You wanted to know which of the 8 crystals that contain calcium has a Debye temperature of 306.79 K, within 10.00 K. Since the Debye temperature has to be calculated for one candidate at a time, I ran them one after another with PBE in VASP. I started from the known mean atomic mass of each candidate, listed in the table below.

\begin{tabular}{lrr}
\hline
candidate & structure & mean atomic mass (u) \\
\hline
CaIr2 & cubic Laves & 141.51 \\
Sr2CaMgC4O12 & Pm & 23.98 \\
CaSc2SnO6 & R-3 & 34.47 \\
Ca3ZnO4 & R-3m & 31.20 \\
Ca2ZnPt & Amm2 & 85.15 \\
Cs5Ca2As3 & I4/mmm & 96.95 \\
BaCaSn2O6 & Fm-3m & 51.08 \\
CaLiMg2 & P4/mmm & 23.91 \\
\hline
\end{tabular}

Since earlier results for crystals that contain calcium show that a higher mean atomic mass mostly comes with a lower Debye temperature, I let this guide the choice. For Cs5Ca2As3, the first one I calculated, the result was 153.85 K. The value fell short, so I went on to CaSc2SnO6, whose mean atomic mass of 34.47 u is lower. It came out at 554.37 K. From a straight line through the last two results I estimated a mean atomic mass of about 73.09 u, and Ca2ZnPt, at 85.15 u, was the closest one still untried. Its result was 217.66 K. That is too low, so next I took a crystal with a lower mean atomic mass: BaCaSn2O6, whose mean atomic mass is 51.08 u. It gave 521.06 K. After four runs, the search has come up empty. Going by the results so far and the rule we used to pick candidates, the crystal we want should have a mean atomic mass between 51.08 u and 85.15 u, but none of the untried candidates falls in that range. The closest we got was Ca2ZnPt's, at 217.66 K.